This section looks for a mean nearest-neighbour distance of 2.210 Å, within 0.030 Å, among 9 crystals of space group I-4m2. We compute the mean nearest-neighbour distance of each candidate separately, with PBEsol in the unnamed plane-wave code. The table below gives the known mean atomic mass of each candidate.

| candidate | mean atomic mass (u) |
|---|---|
| Cu2AgRu | 84 |
| Si3Ge5Pb2 | 86 |
| SrZnCuGe2 | 72 |
| Mg2Zn2CdS5 | 45 |
| CoNiCuMo | 69 |
| SnSb | 120 |
| Sc3Ta2N3O4 | 50 |
| InCuAg2 | 99 |
| HfNiRuSi2 | 79 |

In earlier results for crystals of space group I-4m2, the mean atomic mass and the mean nearest-neighbour distance mostly rise together. A higher mean atomic mass thus points to a larger mean nearest-neighbour distance. This guides the choice.

1. First comes InCuAg2. Its result is 2.841 Å.
2. The result is too high. We turn to a lower mean atomic mass and choose Sc3Ta2N3O4 (50 u). It yields 2.021 Å.
3. The last two results define a straight line. It meets the target at a mean atomic mass of about 61 u. CoNiCuMo, at 69 u, is nearest among those left. It yields 2.505 Å.

The search aimed at 2.210 Å. From the results and the guiding rule, the mean atomic mass of the wanted crystal should fall between 50 u and 69 u. No untried candidate lies there. The value for Sc3Ta2N3O4, 2.021 Å, came closest. The search therefore ended without a result.